Using r2SCAN in VASP, we searched for the strain along [100] under uniaxial stress at which Si4GeSnN8 (Pm) has a volume per atom of 11.68 Å³, within 0.01 Å³. Only -1, -0.5, 0, +0.5 and +1 % are available as settings for the runs.

Starting at 0 %, we obtain 11.62 Å³. It is known that stretching a crystal usually gives it more volume. The result so far was too low, so the next setting was +0.5 %. This gave 11.65 Å³. The linear estimate is +1.00 %. The nearest setting we can use is +1 %. It gives 11.68 Å³. This is within the tolerance, and the search ends.